My aim was to find the biaxial strain in the (10-10) plane for which the strain normal to the plane of Sc2InN3 (P-3m1) comes to −1.086 % with an accuracy of 0.100 %. I did this with r2SCAN in the unnamed plane-wave code. The settings available to me were -2, -1, +1 and +2 %, and no others.

I began with a run at +1 %, which gave −0.521 %. Because a crystal that is stretched in a plane usually gets thinner across it, and my value was too high, I tried +2 % next and obtained −1.024 %. The result is within the tolerance, which ended the search after two runs.